This section determines, by r2SCAN calculations in VASP, the biaxial strain in the (001) plane that brings the density of ZrHfTi2Mo2N6 (Pm) to 8.380 g/cm³ within 0.020 g/cm³. Calculations are available only at the following settings: -2, -1, 0, +1 and +2 %.

Starting at +2 %, the result is 8.196 g/cm³.

The current result is too low, and stretching a crystal usually lowers its density. The search therefore moves to +1 %. Result: 8.288 g/cm³.

The linear estimate based on the last two runs is 0.0 %. At 0 %, the nearest setting available, the result is 8.383 g/cm³.

The tolerance is met, and no further runs are needed. The search took three runs.